Refractive index across crystals of two elements: looking for a match to the target

Using PBE+D3(BJ) in Quantum ESPRESSO 7.5, the refractive index was calculated for one candidate at a time, to find which of 8 crystals of two elements reaches 2.36, within 0.02. Structures were relaxed with PBE first, and the properties were then calculated on those fixed structures with a different method. Below, each candidate is listed with its minimum direct gap as found in earlier calculations.

| candidate | structure | minimum direct gap (eV) |
|---|---|---|
| NaCl | rock salt | 5.02 |
| AlN | NiAs type | 4.85 |
| CsBr | CsCl type | 4.27 |
| AlN | wurtzite | 4.07 |
| AlN | P6_3/mmc | 3.28 |
| AlN | zinc blende | 4.01 |
| MgTe | wurtzite | 2.37 |
| CsI | CsCl type | 3.77 |

Within crystals of two elements, the minimum direct gap and the refractive index have mostly moved in opposite directions in earlier results: a larger minimum direct gap, a lower refractive index. That helps decide where to look.

1. First in line is CsBr. Its refractive index is 1.71.
2. The value falls short, which points to a crystal with a smaller minimum direct gap. Next is MgTe (2.37 eV), giving 2.35.

The calculation for MgTe gives 2.35, which meets the target of 2.36. In total the search used two runs.